The goal is a maximum zone-centre phonon frequency without LO shift of 324 cm⁻¹, with a tolerance of 30 cm⁻¹, among 12 crystals of two elements. We work through them one by one with revPBE+D3(BJ) calculations in CP2K. From earlier calculations, we already know the volume per atom of each candidate:

```
candidate    structure  volume per atom (Å³)
In2O             Pn-3m                 21.99
Ag2O             Pn-3m                 17.99
GaN           wurtzite                 11.56
InAg3       Cu3Au type                 17.52
ZnSe          wurtzite                 22.43
As2Se3            C2/m                 22.04
BaB6             Pm-3m                 10.84
SiO2            rutile                  7.82
As2Te3            C2/m                 26.85
ZnO           wurtzite                 12.18
HgTe       zinc blende                 35.01
InSe          P6_3/mmc                 29.02
```

We can lean on what is known for crystals of two elements. There, those with a larger volume per atom have mostly shown a lower maximum zone-centre phonon frequency without LO shift, and this guides the choice.

Let's begin with ZnSe. Its maximum zone-centre phonon frequency without LO shift is 231 cm⁻¹.

Too low. We go to a smaller volume per atom and take In2O, whose volume per atom is 21.99 Å³. That gives 309 cm⁻¹.

That meets the target of 324 cm⁻¹ within the tolerance, so this crystal is the answer. The search took two runs.